**Share of Cu replaced by Pt and the lattice parameter c of CaCu5 (P6/mmm)**

The task is to find the share of Cu replaced by Pt at which CaCu5 (P6/mmm) has a lattice parameter c of 4.2178 Å, to within 0.0300 Å. Calculations with r2SCAN, run in GPAW 26.7.0, are used for this. Calculations are available only at the following settings: 0, 20, 60, 80 and 100 %.

The search starts at 60 %. The result there is 4.3116 Å. The value is above the target. Since a single point gives no direction, a second run follows at 80 %. It gives 4.3621 Å. A straight line through the last two runs reaches the target at about 23 %. The nearest available setting is 20 %, which gives 4.1572 Å. Neither 20 % nor 60 % gives a result within the tolerance, although these neighbouring settings bracket the target of 4.2178 Å. Of the two, 20 % is closer, with 4.1572 Å. Interpolating linearly between them gives about 36 % for the target.